**Pressure as a means to set the lattice parameter c of BiSbN2Cl2 (Cmmm)**

The target is a lattice parameter c of 3.2258 Å ± 0.0030 Å for BiSbN2Cl2 (Cmmm). The required pressure is found from PET-OMat-S runs in UPET 0.3.1. The accessible settings are restricted to 0, 1.5, 3 and 4.5 GPa.

A first calculation at 0 GPa yields 3.2321 Å. The value is too high. Since pressure usually shortens the lattice parameters, the next setting is 3 GPa, which gives 3.2030 Å. The target falls between 0 GPa and 3 GPa. The intermediate setting 1.5 GPa gives 3.2172 Å. The neighbouring settings 0 GPa and 1.5 GPa bracket the target of 3.2258 Å, but neither result is within tolerance. The closest is 0 GPa, with 3.2321 Å. Linear interpolation between the two reaches the target at about 0.6 GPa.